Which strain along [110] under uniaxial stress gives AlFe3 (Fm-3m) a volume per atom of 12.02 Å³, within 0.01 Å³? Runs with MEAM in LAMMPS are carried out until this is settled. Calculations can be carried out only at the following settings: -0.75, 0, +0.75 and +1.5 %.

The first run, at 0 %, gives 11.93 Å³. The value obtained so far is too low. Since stretching a crystal usually gives it more volume, the next run uses +0.75 %, which gives 11.98 Å³. A linear estimate from the last two runs places the target near +1.35 %. We therefore run at +1.5 %, the closest setting available, and obtain 12.02 Å³. With this value the target of 12.02 Å³ is met within the tolerance, and the search is finished.